Among 8 crystals of two elements, one with a maximum zone-centre phonon frequency without LO shift of 352.13 cm⁻¹, within 5.00 cm⁻¹, was sought. Each candidate was calculated in turn with Stillinger-Weber in LAMMPS.

Values of the volume per atom were available from earlier calculations for all candidates. They are collected in the table below.

| candidate | volume per atom (Å³) |
|---|---|
| HgS (zinc blende) | 25.1 |
| ZnTe (P6_3mc) | 28.4 |
| HgSe (zinc blende) | 28.1 |
| ZnSe (zinc blende) | 22.8 |
| HgSe (wurtzite) | 28.1 |
| CdSe (wurtzite) | 27.7 |
| GaN (wurtzite) | 11.5 |
| CdSe (zinc blende) | 27.7 |

Earlier results for crystals of two elements showed that those with a larger volume per atom mostly had a lower maximum zone-centre phonon frequency without LO shift. This guided the choice of candidates.

The search began with ZnTe, whose maximum zone-centre phonon frequency without LO shift came out as 279.61 cm⁻¹.

Since the value was too low, CdSe (wurtzite) was calculated next, as its volume per atom of 27.7 Å³ was smaller. The result was 259.75 cm⁻¹.

For CdSe (wurtzite), the value moved the wrong way despite the rule of thumb, which showed that the volume per atom was not the only factor. The search was continued. Being too low, this pointed to a crystal with a smaller volume per atom. The choice was HgS, with 25.1 Å³, and it gave 349.07 cm⁻¹.

This crystal satisfied the target within the tolerance, and no further candidates were checked.